Calculations with PBEsol in Quantum ESPRESSO locate the pressure at which the lattice parameter a of LaS (rock salt) comes to 5.697 Å, accepting a deviation of 0.006 Å. We compute this quantity only at 0, 2, 4 and 6 GPa.

A first calculation at 0 GPa gives 5.806 Å. With the current value too high, we turn to 4 GPa, because pressure usually shortens the lattice parameters. This run yields 5.728 Å. A straight line through the last two runs reaches the target at about 5.6 GPa. The nearest available setting, 6 GPa, gives 5.694 Å. The result meets the tolerance, and no further runs are needed.